## Setting the width of the top valence band of SiO2 (rutile) through adjustment of the pressure

For SiO2 (rutile), the pressure is sought at which the width of the top valence band equals 3.15 eV within 0.04 eV. The search uses r2SCAN as implemented in the unnamed plane-wave code. The set of permitted settings is limited to -2, -1, 0, 3, 7, 15, 30, 50, 75 and 100 GPa, and any run must use one of these.

A first calculation at 0 GPa returns 2.71 eV.

This is below the target, and a single run does not show which way to move, so a second run is made at -2 GPa. It gives 2.68 eV.

On a linear estimate from the two most recent runs, the target lies near 29.3 GPa. A run at 30 GPa, the nearest available setting, gives 2.98 eV.

A straight line through the last two runs reaches the target at about 48.1 GPa. The nearest available setting is 50 GPa, which gives 3.13 eV.

The target is reached to within tolerance, and the search ends.